## Finding the strain along [001] under uniaxial stress that gives WMo (Cmmm) a target volume per atom

Here I determine, with MACE-MPA-0 calculations in MACE 0.3.16, the strain along [001] under uniaxial stress at which WMo (Cmmm) has a volume per atom of 15.875 Å³ within 0.004 Å³. Runs were possible only at 0, +0.5, +1 and +1.5 %, so the answer is limited to these settings.

My first run is at 0 % and yields 15.850 Å³.

The last result was too low. Since stretching a crystal usually gives it more volume, the target lies toward +1 %, and that run gave 15.904 Å³.

A linear estimate gives about +0.46 %. The nearest setting to that is +0.5 %, where the result is 15.876 Å³.

With this, the search is done. The result is within the tolerance, and it took three runs.